## Finding the biaxial strain in the (10-10) plane at which Al3Cu2 (P-3m1) reaches a target strain normal to the plane

At which biaxial strain in the (10-10) plane does the strain normal to the plane of Al3Cu2 (P-3m1) reach 0.644 %, within 0.100 %? This section answers the question with r2SCAN calculations in VASP. Calculations are available only at -1.6, -0.8, +0.8 and +1.6 %.

At +1.6 %, the starting point, the value is −1.030 %.

So far the value is too low. It is known that a crystal that is stretched in a plane usually gets thinner across it. The next run accordingly used −0.8 % and obtained 0.591 %. The result is close enough to 0.644 % to lie within the tolerance, so the search stops here.